We determine at what pressure the density of AlBN2 (P-6m2) comes to 2.66 g/cm³ within a tolerance of 0.02 g/cm³. The calculations are carried out with PBE+D3(BJ) in GPAW. Within the present set of calculations, the setting can take only the values 0, 2, 4 and 8 GPa, and values in between are not accessible.

We begin at 0 GPa, where the calculation yields 2.25 g/cm³. As the current result is too low and pressure raises the density, the search continues on the side this indicates, with 2 GPa. That run gives 2.40 g/cm³. A straight line through the last two runs reaches the target at about 5.5 GPa. The nearest available setting is 4 GPa, and there the calculation gives 2.50 g/cm³. A linear estimate based on the two latest runs puts the target near 7.2 GPa. Running at 8 GPa, the nearest available setting, we obtain 2.65 g/cm³. With 2.65 g/cm³ at 8 GPa, the target of 2.66 g/cm³ is met, and the search ends after four runs.